A search of crystals of space group P-4m2 for a prescribed transverse speed of sound

The question is which of 12 crystals of space group P-4m2 has a transverse speed of sound of 3.856 km/s, within 0.100 km/s. The transverse speed of sound is calculated for one candidate at a time with PBE in SIESTA 5.4.2.

The following table lists the candidates together with the mean atomic mass of each, already known.

| candidate | mean atomic mass (u) |
|---|---|
| ZnCdO2 | 52.45 |
| GaAlN2 | 31.18 |
| GaAlAs2 | 61.64 |
| CdHgS2 | 94.28 |
| InAlSb2 | 96.33 |
| Si3Ge | 39.22 |
| Al2PN | 24.74 |
| Ga2AsP | 61.34 |
| CdCuO2 | 51.99 |
| CdCoO2 | 50.84 |
| GaAlP2 | 39.66 |
| Al2SbAs | 62.66 |

Earlier results for crystals of space group P-4m2 show that those with a higher mean atomic mass mostly have a lower transverse speed of sound. This guides the choice of the next candidate.

The first candidate is Al2SbAs, whose transverse speed of sound comes out as 2.996 km/s.

The result falls short of the target. The next candidate is therefore CdCoO2, whose mean atomic mass is lower at 50.84 u. Its result is 1.549 km/s.

The result for CdCoO2 moved away from the target, contrary to the rule of thumb, so the mean atomic mass alone does not determine the outcome. The search continues. Being below the target, the result points to a crystal with a lower mean atomic mass. For Al2PN, with 24.74 u, the calculation gives 4.783 km/s.

A straight line through the last two results places the target at a mean atomic mass of about 32.22 u. Of the remaining candidates, GaAlN2 comes nearest (31.18 u), and it gives 4.841 km/s.

Contrary to expectation, the calculation for GaAlN2 moves the result away from the target. The mean atomic mass is therefore not decisive by itself. The search is continued. Being above the target, the result points to a crystal with a higher mean atomic mass. For GaAlP2, with 39.66 u, the calculation gives 3.925 km/s.

This crystal is therefore the one sought, and the search ends.